Finding the strain along [010] under uniaxial stress at which AlGa5P4N2 (Cm) reaches a given volume per atom

The question is this. At which strain along [010] under uniaxial stress does the volume per atom of AlGa5P4N2 (Cm) reach 17.33 Å³, within 0.01 Å³? Calculations with MACE-MPA-0 in MACE will answer it. Only the settings -3, -2, -1 and 0 % can be computed. Values between them are not available.

The first run, at 0 %, gives 17.51 Å³. So far the result is too high. It is known that stretching a crystal usually gives it more volume. The search therefore moves to -1 %. The value there is 17.42 Å³.

Drawing a straight line through the last two points, we expect the target near -2.0 %. The run at -2 %, the nearest setting, gives 17.34 Å³. This is within the tolerance. No further run is needed.